A target maximum zone-centre phonon frequency without LO shift among crystals of space group I422

To find which of 8 crystals of space group I422 has a maximum zone-centre phonon frequency without LO shift of 1498.1 cm⁻¹ within 7.0 cm⁻¹, we run PET-MAD-S 1.6 calculations in UPET, one candidate at a time.

For guidance, the table below gives the known mean atomic mass of every candidate.

```
candidate  mean atomic mass (u)
In4CuAg                  105.12
CsKH2F4                   31.25
GaIn3Te4                 115.57
V2Se8I                    78.23
Sb2Se8I                   91.11
Nb2Se8I                   85.86
Al4CuRh                   45.73
ZnAl4Cu                   39.48
```

Among crystals of space group I422, earlier results indicate that the mean atomic mass and the maximum zone-centre phonon frequency without LO shift tend to move in opposite directions. This is used to guide the choice.

Starting with ZnAl4Cu, the calculation gives 330.4 cm⁻¹. That is too low, so we turn to a crystal with a lower mean atomic mass: CsKH2F4, whose mean atomic mass is 31.25 u. It gives 1497.3 cm⁻¹. That makes it the crystal the search was after, and it ends after two runs.